We have 12 crystals that contain silicon, and we want to find one with a band gap of 7.227 eV, within 0.200 eV. The band gap is calculated with HSE06 in VASP 6.6.1, one candidate at a time. These calculations did not relax the structures themselves. The structures had already been relaxed with LDA. Before we start, it helps to look at the known mean atomic mass of each candidate, listed below.

```
candidate      structure  mean atomic mass (u)
Si2CO6              C222                 18.24
SiO2               Fd-3m                 20.03
SiGe2             Pmn2_1                 57.78
SiC          zinc blende                 20.05
SiO2            P4_12_12                 20.03
HfSi2GeN4O2           P1                 39.53
Si2N2O            Cmc2_1                 20.04
TiSi5N8              I-4                 21.45
SiGeO4              Cmmm                 27.45
Si2SnO6             C222                 30.10
Si3SnO8             Cmmm                 27.58
MgZnSi2O6             R3                 24.18
```

When we choose among the candidates, a pattern from earlier results helps. In crystals that contain silicon, those with a higher mean atomic mass mostly have a smaller band gap.

The first candidate is TiSi5N8. Its band gap comes out as 4.260 eV. Too low. So the next pick has a lower mean atomic mass. Si2CO6, with 18.24 u, gives 7.923 eV. The result is above the target. Moving to a higher mean atomic mass leads to SiC, whose mean atomic mass is 20.05 u. The calculation gives 2.243 eV. Since the value is too low, a crystal with a lower mean atomic mass is chosen next. This is SiO2 (Fd-3m), with 20.03 u, and it gives 7.209 eV. This matches the target of 7.227 eV, so this crystal is the one we were looking for. The search took four runs.